The question is at which biaxial strain in the (0001) plane the volume per atom of Al2Ga2InN5 (R3m) reaches 9.714 Å³, within 0.030 Å³. I answer it with SevenNet-l3i5 calculations in SevenNet. Runs are available only at -2, -1, 0, +1 and +2 %.

At 0 % the result is 9.874 Å³. It is known that stretching a crystal usually gives it more volume. The value I have is too high, so I stepped to -2 % on the appropriate side and obtained 9.572 Å³.

A straight line through the last two runs reaches the target at about -1.1 %. The nearest available setting is -1 %, which gives 9.724 Å³. That is within tolerance, so I stopped there.